Among 12 crystals that contain strontium, which reaches a formation energy of -0.43 eV/atom to within 0.10 eV/atom? VASP calculations with PBEsol, one candidate at a time, will tell.

The candidates and their mean nearest-neighbour distances, as obtained in earlier calculations:

```
candidate	structure	mean nearest-neighbour distance (Å)
Sr2HfO4	I4/mmm	2.1494
Sr3Hf2SnO9	Cmmm	2.2059
SrZnSn2O6	R3	2.0904
SrCaW2S6	P4/mmm	2.5176
Sr2CuAuO4	C2/m	2.0817
Sr2I2O	Cmmm	2.8741
Sr3V2Br2O5	I4/mmm	2.2967
BaSr2Zr3O9	P-3m1	2.2353
SrAg2Se2	P-3m1	2.7768
SrCd2Bi2	P-3m1	3.0408
Sr3GeS	P3m1	3.0184
SrSn2PbO6	Fm-3m	2.2035
```

The mean nearest-neighbour distance serves as a guide here, since earlier results for crystals that contain strontium show that a larger mean nearest-neighbour distance mostly comes with a higher formation energy. Sr2HfO4 comes first and gives -3.29 eV/atom. The value falls short of the target, so the next candidate has a larger mean nearest-neighbour distance. SrCd2Bi2, at 3.0408 Å, gives -0.38 eV/atom. That is the crystal sought. Search complete after two runs.